Question: which of 9 crystals of space group I-42m has a minimum direct gap of 1.858 eV, within 0.100 eV? The minimum direct gap is calculated with r2SCAN in VASP, one candidate at a time. The volume per atom of each candidate, known from earlier calculations, is listed below.

```
candidate,volume per atom (Å³)
LaAl2BiO6,10.8
Cu2HgSiS4,19.2
Cu2HgSiSe4,22.6
Li3PO4,9.5
Li2ZnSnS4,21.1
Cu2HgSiTe4,28.0
NaLaPb2O6,14.5
SrHfAl2O6,10.1
SrCaTi2O6,11.6
```

Trend for crystals of space group I-42m from earlier results: larger volume per atom, mostly smaller minimum direct gap. The search follows this trend.

Run 1: LaAl2BiO6, minimum direct gap 3.119 eV.

This is too high, so a crystal with a larger volume per atom is next: NaLaPb2O6, with a volume per atom of 14.5 Å³. It gives 0.368 eV.

From the last two results, a linear estimate places the target at a volume per atom of about 12.5 Å³. The candidate nearest to this is SrCaTi2O6, with a volume per atom of 11.6 Å³. It gives 2.599 eV.

Search ended without a match. From the results obtained and the search rule, the wanted crystal should have a volume per atom between 11.6 Å³ and 14.5 Å³. No untried candidate falls in this interval. Closest result: SrCaTi2O6, with 2.599 eV.